Our question concerns Na2S (antifluorite): which pressure yields a minimum direct gap of 4.5 eV within 0.1 eV? We proceed by running B3LYP calculations in Quantum ESPRESSO. Before these calculations, the structures were relaxed using PBEsol, which is not the method used for the values here. Since calculations could be done at 0, 2, 4 and 8 GPa only, the question must be answered among these values.

We begin at 0 GPa and obtain 4.0 eV. 4 GPa comes next, because the first run sat at an extreme of the range and fell short. It gives 4.4 eV. We have thus reached 4.5 eV within the tolerance, and the search finishes here.